Crystals that contain lithium selected by density

Calculations with PBE+D3(BJ) in SIESTA, carried out for one candidate at a time, are used to find which of 10 crystals that contain lithium has a density of 1.91 g/cm³ within 0.10 g/cm³. The mean atomic mass of each candidate is already known and is listed below.

| candidate | mean atomic mass (u) |
|---|---|
| Ba2NaLiSb2 (P-62m) | 91 |
| Li2O (antifluorite) | 10 |
| Ba2NaLiBi2 (P-62m) | 120 |
| NaLiO (P4/nmm) | 15 |
| LiGaF4 (R-3m) | 25 |
| SrLi2SnS4 (I-42m) | 44 |
| Li2CuBr3 (P-3m1) | 53 |
| Li3AlH6 (R-3) | 5 |
| LiAgCl2 (R-3m) | 46 |
| CaLi4N2 (I4_1/amd) | 14 |

Earlier calculations on crystals that contain lithium indicate that mean atomic mass and density mostly rise together: a higher mean atomic mass usually accompanies a higher density. The candidates are chosen accordingly.

1. The initial calculation, for Ba2NaLiSb2, yields 4.63 g/cm³.
2. As the result exceeds the target, the next candidate has a lower mean atomic mass. This is LiGaF4, at 25 u, which gives 4.10 g/cm³.
3. A result above the target calls for a crystal with a lower mean atomic mass. The next candidate, Li3AlH6 (5 u), gives 1.08 g/cm³.
4. Following a straight line through the two most recent results leads to a mean atomic mass near 10 u. The next candidate is therefore Li2O, at 10 u, giving 2.06 g/cm³.

The search ended without a match. The results so far and the rule that guided the search place the wanted crystal at a mean atomic mass between 5 u and 10 u, but none of the untried candidates lies in that range. The closest result was that of Li2O, at 2.06 g/cm³.